Finding the strain along [11-20] under uniaxial stress at which ScAlN2 (R-3m) reaches a set minimum optical phonon frequency

Which strain along [11-20] under uniaxial stress brings the minimum optical phonon frequency of ScAlN2 (R-3m) to 224 cm⁻¹, within 1 cm⁻¹? Calculations with r2SCAN, done in VASP, settle this. Calculations can be done at 0, +1, +2 and +3 % and at no other setting.

First run at +3 %. Result: 197 cm⁻¹. Run 1 was at an end of the available range. The value was too low. The search continues on the one remaining side. Setting +1 % gives 216 cm⁻¹. A linear estimate from the last two runs gives about +0.2 %. The run is made at 0 %, the nearest setting. Result: 224 cm⁻¹. The target 224 cm⁻¹ is met within the tolerance. The search ends here.

Each run described above appears in the table, in the order in which it was made.

| strain (%) | min. optical phonon at Γ (cm⁻¹) |
|---|---|
| 3 | 197 |
| 1 | 216 |
| 0 | 224 |